# Which pressure gives the wanted lattice parameter b for Pt3Ge (C2/m)

The lattice parameter b of Pt3Ge (C2/m) should come to 7.7690 Å, within 0.0070 Å. The question is which pressure achieves this. Runs with PBEsol in Quantum ESPRESSO 7.5 are used to find out. Only 0, 3, 6 and 12 GPa can be used. Other settings are not available for runs.

The first run is at 6 GPa. It gives 7.7390 Å. So far the result is too low. Since pressure usually shortens the lattice parameters, the search moves to 3 GPa. That run gives 7.7723 Å. This run at 3 GPa gives 7.7723 Å. That is close enough to 7.7690 Å. The search ends here.